### Search for the share of P replaced by N that gives Al4AsP3 (Amm2) a target mean nearest-neighbour distance

The question is at which share of P replaced by N the mean nearest-neighbour distance of Al4AsP3 (Amm2) reaches 2.40 Å, within 0.02 Å. Calculations with PBE in SIESTA answer it. No runs can be made at settings other than 0, 33.3, 66.7 and 100 %.

The first setting is 100 %. It yields 1.99 Å.
Run 1 used the outermost setting. The value was below the target. Settings past this end do not exist. The search therefore continues inward with 33.3 %. This run gives 2.18 Å.
The last change helped but fell short. The next setting, 0 %, lies further in the same direction. It gives 2.40 Å.
The tolerance is met. The search concludes with three runs in total.